Locating a crystal with a set formation energy among crystals that contain tellurium

Which of 8 crystals that contain tellurium has a formation energy of −0.286 eV/atom, within 0.010 eV/atom? Candidates are run in turn with optB88-vdW in VASP. For guidance, the mean atomic mass of each candidate is known and tabulated here.

| candidate | structure | mean atomic mass (u) |
|---|---|---|
| Hg4TeSe3 | P-43m | 145.86 |
| Sn4TeSeS2 | C2/m | 93.19 |
| Ga4TeSeS2 | P3m1 | 68.70 |
| HgPt2Te3 | P-3m1 | 162.26 |
| In2GeTe4 | R3m | 116.10 |
| GeBi3SbTe7 | P3m1 | 142.88 |
| Ga2TeSe | P-3m1 | 86.50 |
| Ga2TeSe | R3m | 86.50 |

For crystals that contain tellurium, earlier results link a higher mean atomic mass to a mostly higher formation energy. The next candidate is chosen on that basis.

The search begins with Hg4TeSe3, for which the result is −0.099 eV/atom.

Above target. The next candidate, Sn4TeSeS2, has a lower mean atomic mass of 93.19 u and returns −0.490 eV/atom.

Fitting a straight line to the last two results gives a mean atomic mass near 120.67 u. In2GeTe4, with 116.10 u, is closest among those left and returns −0.224 eV/atom.

Search stopped. Judging by the results and the rule that guided the search, the mean atomic mass of the wanted crystal should lie between 93.19 u and 116.10 u. None of the candidates left untried has a mean atomic mass in that range. The closest result came from In2GeTe4, at −0.224 eV/atom. In total, three runs were made.